Tuning the volume per atom of La3Ti2N3O4 (I-4m2) by pressure

I searched for the pressure that gave La3Ti2N3O4 (I-4m2) a volume per atom of 12.703 Å³ within 0.040 Å³, calculating each setting with PET-OMat-S in UPET. I was limited to runs at 0, 4, 8 and 12 GPa, so no intermediate settings were tried.

I started at 8 GPa, which gave 12.932 Å³. The result so far was too high, and pressure lowers the volume per atom. That pointed to 12 GPa as the next setting, which gave 12.690 Å³.

Since that was close enough to 12.703 Å³, no further runs were needed. Interpolating between the runs, exactly 12.703 Å³ would have been reached at about 11.79 GPa.